The aim is to find the biaxial strain in the (100) plane at which WMo4 (I4/m) has a density of 11.84 g/cm³ (tolerance 0.01 g/cm³). Calculations were run with PET-OMat-S in UPET. The available settings are limited to 0, +0.5, +1 and +1.5 %.

A first calculation at 0 % returns 11.88 g/cm³. The value so far is too high. Since stretching a crystal usually lowers its density, the next run used +1 %, which gave 11.75 g/cm³. From a linear estimate the target should lie at roughly +0.31 %. The run is made at +0.5 %, the closest available setting, and returns 11.81 g/cm³. Neither 0 % nor +0.5 % gives a result within the tolerance, although 11.84 g/cm³ lies between them. Of the two, +0.5 % is nearer, with 11.81 g/cm³. A linear estimate between the two results puts the target at about +0.29 %.